**Finding the thickness of a film with (001) faces that gives HfN (rock salt) a chosen work function**

For HfN (rock salt), we look for the thickness of a film with (001) faces at which the work function comes to 2.25 eV, within 0.01 eV. Each run is a calculation with PBE in VASP. Calculations are available only at the following settings: 4.5, 6.8, 9.1 and 11.3 Å.

A first run at 9.1 Å yields 2.28 eV. The value is too high. Since one run cannot tell us in which direction to move, we try a second setting, 6.8 Å, and obtain 2.35 eV. This takes us further from the target. A run on the other side, at 11.3 Å, gives 2.25 eV. This lies close enough to the target, and we stop here.